This section searches 11 crystals of space group I4/mmm for a crystal with a formation energy of -0.4821 eV/atom, allowing a deviation of 0.0400 eV/atom. Calculations with PW91 in VASP 6.6.1 are carried out for one candidate after another.

The table below lists the volume per atom of each candidate, taken from earlier calculations.

| candidate | volume per atom (Å³) |
|---|---|
| Al6CoNi2 | 15.23 |
| HfAl8Co4 | 13.79 |
| CoNi2Ge6 | 15.73 |
| Si2Sn | 19.98 |
| WSi2 | 13.77 |
| TiAl8Co4 | 13.63 |
| CoNi2Sn6 | 20.57 |
| Zr3Ti2N5 | 11.28 |
| NbSi2 | 14.99 |
| SiGe2 | 19.00 |
| Ta2W | 17.54 |

The choice is guided by earlier results for crystals of space group I4/mmm, in which a larger volume per atom was mostly accompanied by a higher formation energy.

For the first candidate, Si2Sn, the calculated formation energy is 0.4214 eV/atom.

The value exceeds the target. The next choice is Al6CoNi2, which has a smaller volume per atom of 15.23 Å³, and the calculation gives -0.4377 eV/atom.

Drawing a straight line through the two most recent results points to a volume per atom near 14.98 Å³. Among the crystals left, NbSi2, at 14.99 Å³, is nearest, and its result is -0.4045 eV/atom.

With NbSi2, the result moves away from the target rather than toward it. The volume per atom is evidently not all that counts, and further candidates are needed. Since the result is above the target, a crystal with a smaller volume per atom is chosen next. This is HfAl8Co4, whose volume per atom is 13.79 Å³, and its result is -0.5121 eV/atom.

This crystal meets the target of -0.4821 eV/atom within the tolerance, and the search ends after four runs.